Using GPAW at the PBEsol level, we search for the biaxial strain in the (001) plane that brings the maximum atomic spin moment of Fe7Co (Im-3m) to 2.41 μB within 0.01 μB. Within this study, simulations are restricted to -2.4, -1.2, 0, +1.2 and +2.4 %.

A first calculation at -1.2 % returns 2.34 μB. Below target after one run, the search continues at +1.2 %, with a result of 2.39 μB.

Following a straight line through the latest pair of runs points to roughly +2.2 %. The calculation at +2.4 % returns 2.41 μB. Since this matches the target of 2.41 μB within the tolerance, no further runs are needed.